# Search among crystals of space group R-3 by minimum direct gap

Using FLEUR and PBE, the minimum direct gap of 9 crystals of space group R-3 is calculated one candidate at a time until a value of 1.642 eV within 0.080 eV is found. Before these calculations, the structures were relaxed with PBEsol.

Each candidate is listed below with its known mean atomic mass.

```
candidate  mean atomic mass (u)
AgNbO3                     49.8
MgGeO3                     29.0
MgSnO3                     38.2
AlGaO3                     28.9
MgSiO3                     20.1
Li2SbPO6                   26.3
InBiO3                     74.4
Sc2O3                      27.6
La4Hf3O12                  67.5
```

Among crystals of space group R-3, a higher mean atomic mass has mostly gone with a smaller minimum direct gap in earlier results. The choice of candidate is guided by this. For La4Hf3O12, the first candidate, a minimum direct gap of 4.305 eV is obtained. A higher mean atomic mass is sought because the last value is too high. The candidate InBiO3 (74.4 u) is taken and gives 1.662 eV. This result is close enough to 1.642 eV, and the crystal is taken as the one sought. In total, two runs were made.